The thickness of a film with (010) faces at which HfTa3 (Cmmm) reaches the wanted surface energy

We looked for the thickness of a film with (010) faces that brings the surface energy of HfTa3 (Cmmm) to 2.186 J/m², with a tolerance of 0.005 J/m², using PET-MAD-S 1.6 in UPET. The runs were limited to 4.7, 7.1, 9.5 and 11.8 Å, so no other settings were available to us.

We started at 11.8 Å and got 2.162 J/m². The value from the first run, at the extreme setting, was too low. With only one direction left to go, we moved on to 9.5 Å. This run gave 2.187 J/m². We stopped here, since this result is within the tolerance. In total the search took two runs.